Which of 11 crystals of space group P3m1 has a minimum optical phonon frequency of 19.1 cm⁻¹, within 2.0 cm⁻¹? The minimum optical phonon frequency is calculated with PBEsol in the unnamed plane-wave code, one candidate at a time.

For each candidate, the bulk modulus from earlier calculations is:

| candidate | bulk modulus (GPa) |
|---|---|
| HfMo2SiC4 | 203.85 |
| Ga4B2Sb3As3 | 67.01 |
| AlCuAg | 120.85 |
| AlGaBiP | 57.26 |
| Ge11Sn | 64.11 |
| Ga4In2Sb3As3 | 54.58 |
| MgCd5Te3Se3 | 44.35 |
| Cu2RhIr | 238.88 |
| AlCuAg2 | 120.81 |
| TaNbSi2C4 | 210.04 |
| Al5GaAs3P3 | 78.61 |

Within crystals of space group P3m1, earlier results show bulk modulus and minimum optical phonon frequency mostly rising together, a higher bulk modulus with a higher minimum optical phonon frequency. This guides the search.

For AlGaBiP, the first candidate, the minimum optical phonon frequency is 43.0 cm⁻¹. This is too high, so the next candidate has a lower bulk modulus: MgCd5Te3Se3, with 44.35 GPa. It gives 19.0 cm⁻¹. This meets the target within the tolerance, so the search ends here with this crystal.